Goal: find, among 11 films that contain gallium, a crystal with a surface energy of 1.7 J/m², within 0.1 J/m². We run PET-OMAD-S+D3(BJ) in UPET on one candidate at a time. Let's start from what we have: the mean nearest-neighbour distance of every candidate, known from earlier calculations.

| candidate | crystal structure | film | mean nearest-neighbour distance (Å) |
|---|---|---|---|
| Al2Ga4Sb3As3(010) | Cm | 6.3 Å | 2.49 |
| Ga5As3P2(100) | Imm2 | 3.9 Å | 2.33 |
| Ga2InAs2P(11-20) | P3m1 | 6.1 Å | 2.41 |
| Al2GaIn2As5(11-20) | R3m | 6.2 Å | 2.49 |
| Al3Ga2As3P2(100) | Imm2 | 8.0 Å | 2.36 |
| AlGa2As2P(11-20) | P3m1 | 7.9 Å | 2.38 |
| AlGa2P3(11-20) | P3m1 | 7.8 Å | 2.32 |
| GaAlN2(10-10) | R-3m | 4.3 Å | 1.84 |
| Sc3Ga2N5(100) | C2/m | 4.5 Å | 1.97 |
| GaN(110) | zinc blende | 6.4 Å | 1.88 |
| Sc2GaN3(001) | I4/mmm | 19.7 Å | 2.11 |

So to pick the next candidate, we lean on what earlier results show for films that contain gallium: those with a larger mean nearest-neighbour distance mostly have a lower surface energy.

The first candidate is Al2Ga4Sb3As3(010), which gives 0.8 J/m².

Too low. Next is AlGa2P3(11-20), whose mean nearest-neighbour distance is smaller at 2.32 Å, and it gives 1.2 J/m².

The linear estimate from the last two results says mean nearest-neighbour distance should be about 2.11 Å. We take Sc2GaN3(001), with 2.11 Å, the closest left, and get 1.7 J/m².

That's within the tolerance of the target, so we have found our crystal.